At which strain along [1-100] under uniaxial stress does the volume per atom of HfSiC2 (R3m) come to 13.39 Å³, within 0.01 Å³? The question was answered with PBE calculations carried out in VASP. Runs are available at 0, +0.5, +1 and +1.5 % and at no other settings, which means the setting in question can only be one of these.

A first calculation at 0 % yields 13.28 Å³. It is known that stretching a crystal usually gives it more volume. With the current value too low, this pointed the search toward +1 %, and the run there gave 13.35 Å³. Drawing a straight line through the two most recent points puts the target at roughly +1.57 %, and the run at +1.5 %, the nearest available setting, yields 13.39 Å³. The result is within the tolerance of the target, which concludes the search.